## Screening crystals that contain niobium by volume per atom

Our goal is a volume per atom of 22.16 Å³, within 0.60 Å³, among 11 crystals that contain niobium. We run PBE+D3(BJ) in VASP on one candidate at a time. The table below lists the mean atomic mass of each candidate, which is already known.

```
candidate   structure  mean atomic mass (u)
NbFeSe4            Cm                  77.4
NbTeS           P-3m1                  84.2
NbSbI4Cl4        Pmmm                  86.4
TaNbS2O2           Cm                  61.7
NbBiP2I2         P2/m                 102.9
NbBiSe2S2        P3m1                  87.3
NbW3Se4S4        P3m1                  90.7
NbWO4           P-6m2                  56.8
NbMo3Se5S3         Pm                  72.6
Nb2W2Se7S        P3m1                  94.9
TaNbO4          P-3m1                  56.3
```

Earlier results for crystals that contain niobium show that those with a higher mean atomic mass mostly have a larger volume per atom. We use this to guide the choice. The search begins with NbWO4. Its volume per atom is 11.89 Å³. We are below the target. The next crystal, NbSbI4Cl4, has a higher mean atomic mass (86.4 u) and gives 30.75 Å³. From a straight line through the last two results, the target should sit at a mean atomic mass of about 72.9 u. NbMo3Se5S3, with 72.6 u, is the nearest remaining candidate and gives 19.10 Å³. Drawing a straight line through the last two points, we expect the target near a mean atomic mass of 76.2 u. We pick NbFeSe4 (77.4 u), the nearest remaining, and get 19.58 Å³. Too low. We pick NbTeS, whose mean atomic mass is higher at 84.2 u, and obtain 21.80 Å³. This crystal meets the target of 22.16 Å³ within the tolerance, so we stop after five runs.